Among 9 crystals that contain magnesium, we look for a longitudinal speed of sound of 4.016 km/s. Anything within 0.100 km/s will do. The longitudinal speed of sound comes from PBEsol calculations in the unnamed code, done for one candidate after another.

To guide the choice, we use the mean atomic mass. It is known for all candidates, as listed below.

<table>
<tr><th>candidate</th><th>structure</th><th>mean atomic mass (u)</th></tr>
<tr><td>MgGeSe3</td><td>R-3</td><td>66.8</td></tr>
<tr><td>Mg2AlAuTe4</td><td>I-42m</td><td>97.9</td></tr>
<tr><td>Mg5SeS4</td><td>C2/m</td><td>32.9</td></tr>
<tr><td>MgPbSeS</td><td>P4/mmm</td><td>85.6</td></tr>
<tr><td>Mg4TeS3</td><td>Cm</td><td>40.1</td></tr>
<tr><td>MgCdHg3Se5</td><td>Imm2</td><td>113.3</td></tr>
<tr><td>MgZnGaAgS4</td><td>I-4</td><td>49.4</td></tr>
<tr><td>Mg3ZnSn2O8</td><td>R-3m</td><td>36.0</td></tr>
<tr><td>Mg2Ge</td><td>antifluorite</td><td>40.4</td></tr>
</table>

Among crystals that contain magnesium, a higher mean atomic mass mostly goes with a lower longitudinal speed of sound. This guides our choice.

1. We start with MgCdHg3Se5. The result is 3.224 km/s.
2. Since the value is too low, a crystal with a lower mean atomic mass is chosen next. This is Mg2AlAuTe4, with 97.9 u, and it gives 3.511 km/s.
3. A linear estimate from the last two results points to a mean atomic mass near 70.8 u. The closest remaining candidate is MgGeSe3, with 66.8 u. Its result is 4.244 km/s.
4. Fit a straight line to the last two points. The target falls at a mean atomic mass of roughly 76.5 u. We pick MgPbSeS (85.6 u), the nearest one left. We get 4.213 km/s.

So far, nothing fits. Our rule, applied to the results, narrows the mean atomic mass to the range from 85.6 u to 97.9 u. We have no untried crystal in that range. The best we found was MgPbSeS, at 4.213 km/s.